At which pressure does the density of CdO (rock salt) come to 8.03 g/cm³, within a tolerance of 0.03 g/cm³? To answer this, a series of PBE calculations was run in the unnamed code. Calculations are available only at -2, -1, 0, 0.3, 0.7, 1.5, 3, 5 and 10 GPa, so the answer can be given only in terms of these settings.

The first run, at 5 GPa, gives 8.16 g/cm³. It is established that pressure raises the density. As the value found up to this point is too high, the search continued at 1.5 GPa, where the calculation gave 7.96 g/cm³.

A straight line through the last two runs reaches the target at about 2.72 GPa. The nearest available setting is 3 GPa, which gives 8.05 g/cm³. The run at 3 GPa, with 8.05 g/cm³, meets the target of 8.03 g/cm³, and the search ends after three runs.

Taken together, the runs of this section appear in the following table in chronological order.

\begin{tabular}{lr}
\hline
pressure (GPa) & density (g/cm³) \\
\hline
5 & 8.16 \\
1.5 & 7.96 \\
3 & 8.05 \\
\hline
\end{tabular}